# Finding the pressure that gives H4CSN2 (P2_1/c) a chosen density

We want the pressure at which H4CSN2 (P2_1/c) has a density of 1.49 g/cm³, within 0.02 g/cm³. To find it, runs are made with HSE06+D3 in VASP 6.6.1. A run may be requested at 0, 2, 4 and 8 GPa, but not at any other setting.

Starting at 0 GPa, we obtain 1.33 g/cm³. As things stand the result is too low. We know that pressure raises the density, and this points towards 4 GPa. That setting gives 1.61 g/cm³. Drawing a straight line through the last two results, we expect the target at about 2.3 GPa. The nearest setting we can use is 2 GPa. It gives 1.49 g/cm³. Since this is close enough to 1.49 g/cm³, the search ends at this point.

For reference, the runs are gathered below in the sequence in which they were performed.

```
pressure (GPa)  density (g/cm³)
0                          1.33
4                          1.61
2                          1.49
```